Matching a maximum zone-centre phonon frequency without LO shift within crystals that contain gallium

The goal is to find, among 13 crystals that contain gallium, one with a maximum zone-centre phonon frequency without LO shift of 650 cm⁻¹ ± 20 cm⁻¹. Each candidate is calculated with MACE-MPA-0 in MACE. Earlier calculations give the following values of bulk modulus for the candidates.

| candidate | structure | bulk modulus (GPa) |
|---|---|---|
| LiGaAgPt | F-43m | 97.8 |
| Al5GaAs5P | Cm | 83.2 |
| Ga2Fe3Mo3C2 | P-4m2 | 229.6 |
| Ga7InAs3P5 | Cm | 75.1 |
| CaGa5 | F-43m | 40.7 |
| Mn3Ga2Co3 | R-3m | 128.1 |
| Al2GaInSb4 | Pm | 47.7 |
| ScAlGa2N4 | Cmmm | 198.1 |
| AlGaRu2 | P4/mmm | 192.3 |
| Ga2Ni6B | P-62m | 171.3 |
| ScAlGa2O6 | R-3 | 162.2 |
| Al4Ga3As7 | R3m | 76.2 |
| AlGa3Sb2As2 | R3m | 52.4 |

Among crystals that contain gallium, a higher bulk modulus has mostly gone with a higher maximum zone-centre phonon frequency without LO shift in earlier results. The search uses this to pick candidates.

Starting with Ga7InAs3P5, we obtain a maximum zone-centre phonon frequency without LO shift of 357 cm⁻¹. Since the value is too low, we choose AlGaRu2, whose bulk modulus is higher at 192.3 GPa. The result is 294 cm⁻¹. AlGaRu2 goes against the rule of thumb: its result is further from the target, so other factors besides the bulk modulus matter. Since the value is too low, we choose Ga2Fe3Mo3C2, whose bulk modulus is higher at 229.6 GPa. The result is 646 cm⁻¹. It is the crystal that was looked for, found after three runs.